## The electron affinity of films with (11-20) faces that contain nitrogen and a search for a target value

The question here is which of 8 films with (11-20) faces that contain nitrogen has an electron affinity of 4.13 eV, within 0.08 eV. The electron affinity is calculated one candidate at a time with HSE06 in VASP 6.6.1. A separate method, PBEsol, was used to relax the crystal structures before these calculations were made.

The table below lists the band gap of each candidate, taken from earlier calculations.

| candidate | crystal structure | film | band gap (eV) |
|---|---|---|---|
| Al5Ga2In3N10(11-20) | – | 8 Å, Ga at the surface | 2.47 |
| Al3P2N(11-20) | P3m1 | 7.2 Å | 2.33 |
| ScAlN2(11-20) | P3m1 | 8.3 Å | 3.13 |
| MgSnN2(11-20) | R3m | 5.1 Å | 1.06 |
| Ga4AsPN2(11-20) | – | 7 Å, P at the surface | 1.35 |
| InN(11-20) | wurtzite | 3.5 Å | 1.97 |
| ScGaN2(11-20) | P3m1 | 8.4 Å | 2.91 |
| Sc5Al3In2N10(11-20) | – | 8 Å, In at the surface | 1.21 |

For films with (11-20) faces that contain nitrogen, previous calculations suggest that a larger band gap usually goes together with a smaller value of the electron affinity. The search made use of this trend. For the first candidate, Al5Ga2In3N10(11-20), the calculated electron affinity is 3.87 eV. The value is too low. The next choice is therefore Al3P2N(11-20), which has a smaller band gap of 2.33 eV, and its result is 3.69 eV. Against the rule of thumb, Al3P2N(11-20) gives a value further from the target. So the band gap is only a rough guide, and more candidates are tried. Since the result is below the target, a crystal with a smaller band gap is chosen next. This is InN(11-20), whose band gap is 1.97 eV, and it gives 4.10 eV. Since this lies within the tolerance, this crystal is the one being searched for.